### Screening crystals that contain magnesium for a target maximum zone-centre phonon frequency without LO shift

We looked for a crystal with a maximum zone-centre phonon frequency without LO shift of 199 cm⁻¹, give or take 10 cm⁻¹, among 9 crystals that contain magnesium. Candidates were calculated one by one with PET-OMat-S in UPET. Earlier calculations have already provided the mean nearest-neighbour distance for all candidates. They are:

| candidate | structure | mean nearest-neighbour distance (Å) |
|---|---|---|
| Mg2WB6 | P6/mmm | 1.980 |
| MgO | P6_3/mmc | 2.034 |
| Mg3Zn2CdTe6 | P3m1 | 2.753 |
| MgZr11Si8 | P4/m | 2.642 |
| Li2MgGe2Pb | R3m | 2.715 |
| Y2MgS4 | P-6m2 | 2.529 |
| Li2MgSiGe2 | R3m | 2.555 |
| La2MgTl | Heusler | 3.441 |
| Mg5SeS4 | C2/m | 2.599 |

In earlier results for crystals that contain magnesium, the ones with a larger mean nearest-neighbour distance have mostly had a lower maximum zone-centre phonon frequency without LO shift. We use this to pick the next candidate. A first calculation for Mg2WB6 gives a maximum zone-centre phonon frequency without LO shift of 849 cm⁻¹. Too high. We move to a larger mean nearest-neighbour distance and try Mg3Zn2CdTe6 (2.753 Å), which gives 271 cm⁻¹. Since that is too high, we pick La2MgTl, whose mean nearest-neighbour distance is larger at 3.441 Å. Its result is 174 cm⁻¹. This search comes up empty. The results from three runs and the selection rule put the wanted mean nearest-neighbour distance between 2.753 Å and 3.441 Å, and no remaining candidate has a value in that span. For reference, the closest was La2MgTl at 174 cm⁻¹.